## Setting the density of CsSrCl3 (P1) by varying the share of Cl replaced by I

The task is to find the share of Cl replaced by I that brings the density of CsSrCl3 (P1) to 3.2 g/cm³, within 0.1 g/cm³. Each run is a calculation with PBE in GPAW. Runs are possible at 0, 33.3, 66.7 and 100 %, and at no other setting.

A first calculation at 0 % yields 2.9 g/cm³. The value from the first run is too low. That run used the outermost setting, so nothing lies further in that direction. We therefore turn to 33.3 %, and obtain 3.2 g/cm³. That value falls within the tolerance, and the search stops here.